At which biaxial strain in the (0001) plane would the volume per atom of Te (P3_121) come to 32.86 Å³, within 0.10 Å³? This was determined by PBE+D3(BJ) calculations in Quantum ESPRESSO 7.5. The set of settings at which runs could be made was restricted to -3, -1.5, 0, +1.5 and +3 %.

Starting at 0 %, the calculated value was 31.74 Å³. At this point the result was too low. It is known that stretching a crystal usually gives it more volume. The search therefore moved to +3 %, which gave 32.89 Å³. With the result within the tolerance around the target of 32.86 Å³, the search was complete after two runs. Between the runs made, the value of exactly 32.86 Å³ corresponded to about +2.92 %.